For TiSi2 (Fddd), we look for the pressure that brings the lattice parameter b to 8.1198 Å, within 0.0060 Å. Each run uses PBEsol in Quantum ESPRESSO 7.5. We can only run calculations at 0, 1.5, 3 and 6 GPa, so those are the settings we have to work with.

We start at 0 GPa and get 8.1810 Å.

Right now we are too high. Here the physics helps: pressure usually shortens the lattice parameters. That points us to 3 GPa, which gives 8.1197 Å.

Close enough: the result sits within the tolerance, so the search ends here.